Among 12 crystals that contain gallium, I looked for one with an elastic constant C11 of 321 GPa to within 10 GPa, running SevenNet-0 in SevenNet on one candidate after the other. For each candidate, the mean nearest-neighbour distance from earlier calculations is as follows.

```
candidate       structure  mean nearest-neighbour distance (Å)
MgScGaO4              R3m                                1.991
Ga2CuAgSe4            I-4                                2.479
Sc2GaInO6              R3                                2.039
ScGa3O6                R3                                1.963
LuSc3Al2Ga2O12         R3                                1.958
LiGaSe2               R3m                                2.405
GaCuF4               R-3m                                2.061
Cr3GaP              Pm-3m                                2.288
Sc2GaInSe6             R3                                2.656
CrGa2Fe            P4/mmm                                2.540
Sc2GaInS6              R3                                2.517
ScGa2InO6              R3                                1.984
```

For crystals that contain gallium, earlier results link a larger mean nearest-neighbour distance to a lower elastic constant C11 in most cases. This is used to pick the next candidate.

Starting with Sc2GaInO6, the calculated elastic constant C11 is 282 GPa.

That is too low, so the next pick has a smaller mean nearest-neighbour distance: LuSc3Al2Ga2O12, with 1.958 Å. It gives 318 GPa.

This is close enough to 321 GPa, and the search ends here after two runs.